# Finding the pressure at which Na2AlBC2 (P-6m2) reaches a target lattice parameter c

The lattice parameter c of Na2AlBC2 (P-6m2) depends on the pressure. Using PET-MAD-S 1.6 in UPET, we search for the setting that brings it to 8.293 Å, within 0.020 Å. Calculations can be carried out only at the following settings: 0, 2, 4 and 6 GPa.

At 0 GPa, the calculation yields 8.576 Å.

The value obtained so far is too high. Since pressure usually shortens the lattice parameters, the next run uses 4 GPa, which gives 8.355 Å.

The last two runs suggest, by a linear estimate, a setting of about 5.1 GPa. The closest one available is 6 GPa, and it yields 8.258 Å.

The settings 4 GPa and 6 GPa are neighbours, and the target of 8.293 Å lies between their results, but neither result is within the tolerance. The closer of the two is 6 GPa, with 8.258 Å. A straight line between the two results reaches the target at about 5.3 GPa.